# Dependence of the minimum direct gap of KZnF3 (cubic perovskite) on biaxial strain in the (001) plane

This section determines, by HSE06 calculations in VASP 6.6.1, the biaxial strain in the (001) plane that brings the minimum direct gap of KZnF3 (cubic perovskite) to 8.040 eV within 0.008 eV. The atomic positions and cell shapes come from an earlier relaxation with PBEsol. Only the settings -0.5, 0, +0.5 and +1 % can be computed.

Starting at -0.5 %, the result is 8.091 eV. An extreme setting was used first and gave a value above the target. The search is thus confined to the settings on the opposite side, of which +0.5 % is taken next. It yields 7.982 eV. From the last two runs a linear estimate gives about -0.03 %, so the next run is at 0 %, the nearest setting to it. It returns 8.044 eV. With this result the target of 8.040 eV is reached within the tolerance, and the search stops.